# Finding a target electron affinity among films that contain chlorine

The search covers 17 films that contain chlorine and looks for an electron affinity of 4.2 eV ± 0.1 eV. Each candidate gets its own r2SCAN calculation in the unnamed code. From earlier calculations, the candidates have the following band gaps:

```
candidate       crystal structure                     film  band gap (eV)
LaClO(100)                 P4/nmm                   12.4 Å           4.57
K3Na2Cl5(110)                   –  11 Å, Na at the surface           4.68
SmClO(100)                 P4/nmm                    3.9 Å           0.97
Cs2TeCl6(111)               Fm-3m                    6.0 Å           3.04
Li2ClF(11-20)                P3m1                    7.1 Å           6.38
SrBiClO2(100)                Cmcm                    5.7 Å           2.86
CaClF(11-20)             P6_3/mmc                    9.8 Å           5.74
CdHClO(11-20)              P6_3mc                    9.1 Å           3.51
SrCl2(100)                   Pnnm                   13.2 Å           5.71
RbCl(001)               rock salt                    6.7 Å           5.49
K3Ag2Cl5(110)                   –  11 Å, Ag at the surface           2.83
BaSrBiCl(110)              P4/mmm                   13.2 Å           0.69
AgCl(001)               rock salt                   22.2 Å           1.54
Cs4TlCl5(110)                  I4                    7.6 Å           4.48
NaLiCl2(11-20)               R-3m                    5.6 Å           5.13
Cs2SnCl6(111)               Fm-3m                   12.4 Å           3.36
Na3Ag2Cl5(010)               Immm                    8.3 Å           2.76
```

For films that contain chlorine, earlier results link a larger band gap to a smaller electron affinity in most cases. The search uses this to pick candidates.

The first calculation treats K3Na2Cl5(110) and yields 1.9 eV.

Since the value is too low, we choose Na3Ag2Cl5(010), whose band gap is smaller at 2.76 eV. Its result is 2.8 eV.

The result falls short of the target. We move to a smaller band gap and pick SmClO(100) (0.97 eV), which gives 5.6 eV.

A straight line through the last two results puts the target at a band gap of about 1.86 eV. Of the remaining candidates, AgCl(001) comes closest (1.54 eV) and gives 4.2 eV.

This crystal is the one the search looks for, and the search ends after four runs.